The question was at which strain along a shortest lattice vector under uniaxial stress the effective hole mass of Bi2Te2S (single layer) reached 0.32 mₑ, within 0.01 mₑ. We answered it with PBE calculations in CP2K. The available settings were 0, +1.2, +2.4 and +3.6 %. No others could be used.

The search began at 0 %, which gave 0.35 mₑ.

The first run sat at the edge of the available settings, and its value came out too high. That left one side to search. +1.2 % came next and gave 0.32 mₑ.

The target of 0.32 mₑ was met at +1.2 %, with 0.32 mₑ. That took two runs.